At which strain along [0001] under uniaxial stress does the volume per atom of Hf2Ti3N5 (R-3m) come to 10.13 Å³, within 0.01 Å³? We answer this with calculations using PBEsol in VASP 6.6.1. The setup permits runs at -1, 0, +1 and +2 %. No intermediate or further settings enter the calculation.

At +2 %, the first calculation yields 10.26 Å³. So far the value is too high. We know that stretching a crystal usually gives it more volume. The next run therefore uses +1 % and returns 10.21 Å³. Drawing a straight line through the last two results, we expect the target at about −0.6 %. The run at −1 %, the nearest setting, yields 10.12 Å³. The result meets the target of 10.13 Å³ within the tolerance, so the search stops here.